**Finding the pressure at which Hf2TiO6 (Immm) reaches a given lattice parameter a**

In this exercise we look for the pressure at which Hf2TiO6 (Immm) has a lattice parameter a of 3.5166 Å, within 0.0020 Å. The calculations are done with PBE in CP2K. Only the settings 0, 2, 4 and 8 GPa are open to calculation, so the search proceeds over this list alone.

At 0 GPa, the starting point, the result is 3.5362 Å.

So far the value is too high. Since pressure usually shortens the lattice parameters, the next setting should lie on the side that corrects this, and we therefore try 4 GPa, which gives 3.5180 Å. That is close enough to 3.5166 Å to meet the tolerance, and the search is therefore finished.